## Tuning the shortest interatomic distance of Cs3P (P6/mmm) by isotropic strain

Question: at which isotropic strain does the shortest interatomic distance of Cs3P (P6/mmm) reach 3.26 Å, within 0.01 Å? The answer is obtained from PBEsol calculations in the unnamed code. Calculations are available only at -5.43, -1.82, 0 and +1 %.

The search begins at 0 % with a result of 3.45 Å. The result is too high. The next setting, -1.82 %, was taken on the side indicated by the fact that stretching the lattice lengthens the bonds. It gave 3.39 Å. A straight line through the last two results puts the target near -5.8 %. At -5.43 %, the nearest setting available, the value is 3.26 Å. This is within the tolerance of the target, and the search ends.